Among 11 crystals that contain tungsten, I looked for one with a bulk modulus of 110 GPa to within 6 GPa, running PET-MAD-S 1.6 in UPET on one candidate after the other. Earlier calculations already provide the volume per atom of all candidates:

```
candidate	volume per atom (Å³)
WSi2GeO8 (C2/m)	9.11
ZnCdW2O8 (P2)	11.75
ZrTa4W3C8 (R3m)	11.05
Cs2WCl6 (Fm-3m)	29.81
Cu2WSnO6 (R-3)	10.95
NbWAsC (Pmma)	14.18
ReW3 (P2/m)	15.61
WSiGe (Cmme)	14.20
W2MoSiGe5 (C2)	14.65
AlGaWO6 (P-42_1m)	9.99
WS2O (P6/mmm)	22.30
```

Among crystals that contain tungsten, a larger volume per atom has mostly gone with a lower bulk modulus in earlier results, so the next candidate is chosen accordingly. For W2MoSiGe5, the first candidate, the result is 173 GPa. The last result lies above the target. Going to a larger volume per atom, the choice is WS2O with 22.30 Å³, giving 107 GPa. The value is acceptably close to 110 GPa, which makes this crystal the answer.